Calculations with r2SCAN in GPAW 26.7.0 were used to determine the pressure at which the volume per atom of KLiTe2 (P6_3/mmc) reaches 30.1 Å³, within 0.5 Å³. No settings other than 0, 1.5, 3 and 6 GPa were considered in the calculations.

The first run, at 0 GPa, gives 35.2 Å³.

The next run used 1.5 GPa, which gave 32.7 Å³. This setting was chosen on the side indicated by physics, since pressure lowers the volume per atom and the preceding value was too high.

A straight line through the last two runs reaches the target at about 3.1 GPa. The nearest available setting is 3 GPa, which gives 31.0 Å³.

The direction of the last step was correct, but the step was too small. A run at 6 GPa, further in the same direction, gives 28.5 Å³.

No setting met the tolerance. The target 30.1 Å³ lies between the results for the neighbouring settings 3 GPa and 6 GPa, but neither result falls within the tolerance. The closest result, 31.0 Å³, was obtained with 3 GPa. A linear interpolation between the two results reaches the target at about 4.1 GPa.

The runs are summarized in the following table in the order in which they were made.

| pressure (GPa) | volume per atom (Å³) |
|---|---|
| 0 | 35.2 |
| 1.5 | 32.7 |
| 3 | 31.0 |
| 6 | 28.5 |